Target: a maximum zone-centre phonon frequency without LO shift of 392 cm⁻¹ within 20 cm⁻¹, among 12 crystals of two elements. Each candidate was calculated individually with SevenNet-0 using SevenNet.

Earlier calculations give the following values of the mean nearest-neighbour distance for the candidates.

<table>
<tr><th>candidate</th><th>structure</th><th>mean nearest-neighbour distance (Å)</th></tr>
<tr><td>NiPd</td><td>Pmmn</td><td>2.52</td></tr>
<tr><td>Cu5Pt3</td><td>P2/m</td><td>2.61</td></tr>
<tr><td>MgO2</td><td>Pa-3</td><td>1.70</td></tr>
<tr><td>CuRh</td><td>WC type</td><td>2.65</td></tr>
<tr><td>ScSi</td><td>Cmcm</td><td>2.60</td></tr>
<tr><td>LaH2</td><td>fluorite</td><td>2.45</td></tr>
<tr><td>Si5Ge</td><td>P2/m</td><td>2.37</td></tr>
<tr><td>W4N3</td><td>I4/mmm</td><td>2.13</td></tr>
<tr><td>Ba3P</td><td>P6_3/mcm</td><td>3.18</td></tr>
<tr><td>MnF2</td><td>rutile</td><td>2.15</td></tr>
<tr><td>Ta2Co</td><td>antifluorite</td><td>2.56</td></tr>
<tr><td>AlAu2</td><td>I4/mmm</td><td>2.76</td></tr>
</table>

Earlier results for crystals of two elements show that those with a larger mean nearest-neighbour distance mostly have a lower maximum zone-centre phonon frequency without LO shift. This trend guided the choice of candidates.

1. The search starts with ScSi, which gives 350 cm⁻¹.
2. Too low. Moving to a smaller mean nearest-neighbour distance, the next candidate is NiPd (2.52 Å), which yields 215 cm⁻¹.
3. The result for NiPd moved away from the target, contrary to the rule of thumb, so the mean nearest-neighbour distance alone does not determine the outcome. The search was continued. Since the value falls short of the target, MnF2 was taken next because of its smaller mean nearest-neighbour distance of 2.15 Å. The result is 404 cm⁻¹.

With this result within the tolerance, the search is complete. It required three runs.